Using PET-OMAD-S in UPET, we look for the pressure that brings the transverse speed of sound of ZnTe (zinc blende) to 2.003 km/s, within 0.007 km/s. We're limited here, because the only settings available for a run are 0, 1.5, 3 and 4.5 GPa.

Our opening run at 0 GPa yields 2.025 km/s.

The first run lay at the limit of the available settings, and its value is too high. Of the settings left, 1.5 GPa is taken next. The result is 1.988 km/s. No available setting reaches the target. Between 0 GPa and 1.5 GPa, which are neighbours, the results straddle 2.003 km/s without either landing within the tolerance. The closer result belongs to 1.5 GPa, at 1.988 km/s, and if we draw a straight line between the two points, the target falls at about 0.9 GPa.